**Identifying, among crystals that contain tungsten, a crystal with a specified density of states near the Fermi level**

Among 13 crystals that contain tungsten, a crystal is sought with a density of states near the Fermi level of 0.328 states/eV per atom, within a tolerance of 0.010 states/eV per atom. The density of states near the Fermi level of each candidate is calculated in turn with WC, using SIESTA 5.4.2. The geometries were not optimised in this step, having previously been relaxed with PBEsol.

For each candidate, the mean atomic mass is already available and is listed below.

| candidate | mean atomic mass (u) |
|---|---|
| Co2RhW (P4/mmm) | 101.15 |
| TiWPC (R3m) | 68.67 |
| TaWGe4 (Cmmm) | 109.22 |
| LuWAs3 (R-3c) | 116.72 |
| WN (WC type) | 98.92 |
| VW3N4 (P-6m2) | 82.31 |
| TiWCO (R3m) | 64.93 |
| TaNi6W (P-6m2) | 89.62 |
| Mg2WB6 (P6/mmm) | 33.03 |
| CrWB8 (C2/m) | 32.23 |
| CuWPb2O6 (Fm-3m) | 75.78 |
| TiWCN (R3m) | 64.43 |
| Ca2CuWO6 (Fm-3m) | 42.35 |

Earlier results for crystals that contain tungsten show that those with a higher mean atomic mass mostly have a higher density of states near the Fermi level, and this guides the choice of candidates.

The search begins with WN, whose density of states near the Fermi level is calculated to be 0.494 states/eV per atom.

The result lies above the target. A candidate with a lower mean atomic mass is therefore selected, namely CuWPb2O6, at 75.78 u, and its calculation yields 0.390 states/eV per atom.

A linear estimate from the last two results suggests a mean atomic mass of roughly 61.98 u. Among the candidates left, TiWCN (64.43 u) is nearest, and its calculation yields 0.331 states/eV per atom.

Accordingly, this is the crystal that was looked for, and no further candidates need be examined.